The strain along [001] under uniaxial stress at which In2Te5 (I4/m) reaches a target density

We ask at which strain along [001] under uniaxial stress the density of In2Te5 (I4/m) reaches 6.209 g/cm³ within 0.005 g/cm³, and answer this with LDA calculations in CP2K 2026.2. We compute this quantity only at 0, +0.75, +1.5 and +2.25 %.

At 0 %, the calculation yields 6.268 g/cm³. The value so far is too high. Since stretching a crystal usually lowers its density, the next run uses +0.75 %, which gives 6.238 g/cm³.

The straight line through the two most recent points crosses the target at roughly +1.48 %. Running at +1.5 %, as close as the settings allow, gives 6.208 g/cm³. The result meets the tolerance, and no further runs are needed.